# Finding the share of S replaced by As that gives Cu2WS4 (sheet) a chosen maximum gap near the Fermi level

For Cu2WS4 (sheet), the maximum gap near the Fermi level should reach 1.038 eV, within 0.008 eV. The task is to find the share of S replaced by As at which this happens. Each run is an r2SCAN calculation in VASP 6.6.1. Runs are possible only at the following settings: 0, 6.25, 12.5 and 25 %.

A first run is made at 0 %. It gives 1.768 eV.

A value above the target at the end of the range leaves only one direction open. The run with 12.5 % comes next and gives 1.063 eV.

The direction of the last step was correct. It was just too small. A run further on, at 25 %, gives 1.042 eV.

The target of 1.038 eV is met within the tolerance. The search took three runs.